Adjusting the biaxial strain in the (001) plane to set the mean nearest-neighbour distance of Mo4Te3SeS4 (Pm)

This section describes a search: at which biaxial strain in the (001) plane does the mean nearest-neighbour distance of Mo4Te3SeS4 (Pm) come to 2.4809 Å, within 0.0005 Å? The calculations were done with r2SCAN+D3(BJ), using VASP. Only the settings -0.5, 0, +0.5 and +1 % can be computed, and the search is restricted to these values.

Our starting point is +1 %, which gives 2.4914 Å. The result so far is too high, and stretching a crystal usually moves its atoms apart. On that basis the search continues with +0.5 %, which returns 2.4879 Å.

A straight line through the last two runs reaches the target at about -0.50 %. The nearest available setting is -0.5 %, which gives 2.4811 Å. The result lies within the tolerance, which completes the search after three runs.